# Selecting from crystals of space group Amm2 that contain tellurium by their lattice parameters b

Among 9 crystals of space group Amm2 that contain tellurium, the task is to identify a crystal whose lattice parameter b equals 4.3346 Å within 0.0200 Å. Each candidate in turn is calculated with PBE+D3(BJ) in the unnamed code. For all candidates the mean atomic mass is available in advance, as shown below.

<table>
<tr><th>candidate</th><th>mean atomic mass (u)</th></tr>
<tr><td>LaCeTe6</td><td>131</td></tr>
<tr><td>LaTbTe6</td><td>133</td></tr>
<tr><td>KAlTe2</td><td>80</td></tr>
<tr><td>BaZrTe6</td><td>124</td></tr>
<tr><td>NaAlTe2</td><td>76</td></tr>
<tr><td>AlAgTe2</td><td>98</td></tr>
<tr><td>AlCuTe2</td><td>86</td></tr>
<tr><td>SrHfTe6</td><td>129</td></tr>
<tr><td>LiAlTe2</td><td>72</td></tr>
</table>

The choice was guided by a trend seen in earlier results for crystals of space group Amm2 that contain tellurium, namely that a higher mean atomic mass mostly comes with a larger lattice parameter b.

The first calculation is made for KAlTe2 and gives 3.9074 Å. This is too low, so a crystal with a higher mean atomic mass is tried next: SrHfTe6, whose mean atomic mass is 129 u. It gives 4.2703 Å. With the result too low, LaTbTe6 is chosen next for its higher mean atomic mass of 133 u. It gives 4.3478 Å. With this result the search is complete: this crystal is the one that was looked for, and it took three runs to find it.